We calculate the Debye temperature of 12 crystals of four elements one after another, with MACE-MPA-0 in MACE 0.3.16, until one lands within 20 K of 340 K. The mean atomic mass of each candidate, known beforehand, appears below.

| candidate | structure | mean atomic mass (u) |
|---|---|---|
| TiAlBi2O6 | R3 | 58.9 |
| Si3GeN4O2 | P1 | 24.5 |
| AlInCd2O5 | P6_3/mmc | 49.6 |
| Cs4SnPb3Br12 | Im-3m | 111.5 |
| Mg2CdSe2S | Imm2 | 58.5 |
| TaNbAl2O8 | I-4 | 38.0 |
| Na3TaH6O7 | R3 | 21.6 |
| GaB3SbAs3 | Pmm2 | 56.1 |
| Ba2TiSiO6 | Fm-3m | 44.7 |
| MgCd2Se2S | P2_1 | 73.2 |
| Mg3Si2GeAs6 | P31m | 54.3 |
| MgZn3Cd4O8 | P1 | 49.9 |

For crystals of four elements, earlier results link a higher mean atomic mass to a lower Debye temperature in most cases. The search uses this to pick candidates. We start with Na3TaH6O7. Its Debye temperature comes out as 365 K. Since the value is too high, we choose Si3GeN4O2, whose mean atomic mass is higher at 24.5 u. Its result is 704 K. Contrary to the guide, the result for Si3GeN4O2 drifts from the target. The mean atomic mass is only part of the picture. Since the value is too high, we choose TiAlBi2O6, whose mean atomic mass is higher at 58.9 u. Its result is 334 K. The value falls within the tolerance, which makes this the crystal the search looks for.